# Searching over the pressure for a wanted effective hole mass in KScAg4O4 (I-4m2)

The target for KScAg4O4 (I-4m2) is an effective hole mass of 1.86 mₑ, within 0.03 mₑ. The setting to find is the pressure, and mBJ calculations in VASP are used for it. Before the calculations, each structure was relaxed with r2SCAN. Keep in mind that runs are restricted to 0, 5, 10 and 20 GPa.

The search begins at 0 GPa, with a result of 2.11 mₑ. Too high on the first run, at the edge of the range. Only one direction is left to search. With 10 GPa, the result is 1.76 mₑ. A straight line through the last two runs reaches the target at about 7.1 GPa. The nearest available setting is 5 GPa, which gives 1.88 mₑ. This meets the target, and we stop.

All runs described above, in the order they were made:

| pressure (GPa) | hole mass (mₑ) |
|---|---|
| 0 | 2.11 |
| 10 | 1.76 |
| 5 | 1.88 |